Picking a crystal with a set substitution energy from silicon-doped crystals

Here the task is to pick, out of 12 silicon-doped crystals, one whose substitution energy is 0.924 eV, within 0.050 eV. Each candidate is run separately with SevenNet-0+D3(BJ) in SevenNet.

Here is the distance to the site's neighbours for each candidate, taken from earlier calculations:

| candidate | crystal structure | defect | mean distance to neighbours (Å) |
|---|---|---|---|
| In3AgP2Te2 | P-4m2 | Si-doped, cell of 32 atoms | 2.58 |
| InBi3Se6 | Cm | Si-doped, cell of 30 atoms | 2.83 |
| AlIn2AsP2 | P3m1 | Si-doped, cell of 24 atoms | 2.55 |
| Ga6AsP5 | R3 | Si-doped, cell of 24 atoms | 2.28 |
| Ga2SbAs | P3m1 | Si-doped, cell of 36 atoms | 2.42 |
| Ga5InP6 | Pmm2 | Si-doped, cell of 24 atoms | 2.28 |
| YSc5In2N8 | R3m | Si-doped, cell of 48 atoms | 2.63 |
| Ga4As3P | R3m | Si-doped, −0.5% biaxial strain in the (0001) plane, cell of 32 atoms | 2.38 |
| Al2GaSb3 | I-4m2 | Si-doped, cell of 30 atoms | 2.45 |
| RbZn4As3 | P4/mmm | Si-doped, cell of 32 atoms | 2.54 |
| Al4GaP5 | R3m | Si-doped, cell of 30 atoms | 2.41 |
| Na7Al3O8 | P-1 | Si-doped, cell of 36 atoms | 1.66 |

The choice is guided by a trend seen in earlier results for silicon-doped crystals: a larger distance to the site's neighbours mostly goes with a higher substitution energy.

A first run on Si-doped Al2GaSb3 yields 0.683 eV. Too low. Moving to a larger distance to the site's neighbours, the next candidate is Si-doped RbZn4As3 at 2.54 Å, giving 0.527 eV. Against expectation, Si-doped RbZn4As3 lands further from the target, which shows that distance to the site's neighbours isn't the only factor. To bring the value up, Si-doped In3AgP2Te2 is next, as its distance to the site's neighbours is larger (2.58 Å). The result is 0.931 eV. Close enough: this is the crystal that was wanted.